The search covers 13 crystals of space group Amm2. The goal is a maximum zone-centre phonon frequency without LO shift within 20.0 cm⁻¹ of 224.1 cm⁻¹, computed with PET-OMat-S in UPET 0.3.1 for one candidate after another. From earlier calculations, the candidates have the following bulk moduli:

```
candidate    bulk modulus (GPa)
TaW2CN2                  354.53
MnFeCo3Pd3               139.26
ZrWSi4                   145.91
Pd5PtSi3                 177.73
TaNb5N6                  321.31
Zr2VIr3Si3               198.41
TaNb4P5                  188.29
HfTiSi4                  127.53
Zn3GaNi3As               114.44
Ga4In4SbAs7               51.35
Ti3Ta2VN6                290.18
Zr3Ta2CN4                248.45
Cd3CoS4                   57.05
```

Earlier calculations on crystals of space group Amm2 show bulk moduli and maximum zone-centre phonon frequencies without LO shift rising mostly together: a higher bulk modulus tends to come with a higher maximum zone-centre phonon frequency without LO shift. The search relies on this.

The search starts with Zr3Ta2CN4, which yields 572.0 cm⁻¹. This is too high, so the next candidate has a lower bulk modulus: Cd3CoS4, at 57.05 GPa. It gives 296.4 cm⁻¹. To bring the value down, the next choice has a lower bulk modulus: Ga4In4SbAs7, with 51.35 GPa, giving 236.0 cm⁻¹. This crystal is the match, and the search concludes.